# Searching crystals with the cubic perovskite structure for a given lattice parameter a

The task is to find, among 10 crystals with the cubic perovskite structure, a crystal with a lattice parameter a of 5.9825 Å within 0.0800 Å. We use PBEsol+D3(BJ) in GPAW 26.7.0 and treat the candidates one by one.

Before any calculation, we have the mean atomic mass of every candidate, as follows.

```
candidate  mean atomic mass (u)
SrNbO3                    45.70
CsSnI3                   126.46
BaPbO3                    78.51
CsPbCl3                   89.29
BaTaO3                    73.26
HfPbO3                    86.74
SrFeO3                    38.29
KAlO3                     22.82
CsPbBr3                  115.96
PbZrO3                    69.28
```

Earlier calculations on crystals with the cubic perovskite structure reveal a trend: the crystals with a higher mean atomic mass mostly show a larger lattice parameter a as well. The search follows this trend. We take BaTaO3 first and obtain a lattice parameter a of 4.0551 Å. Too low a value calls for a higher mean atomic mass. With 126.46 u, CsSnI3 fits, and its calculation yields 6.0239 Å. With this crystal the search reaches its goal. It takes two runs in all.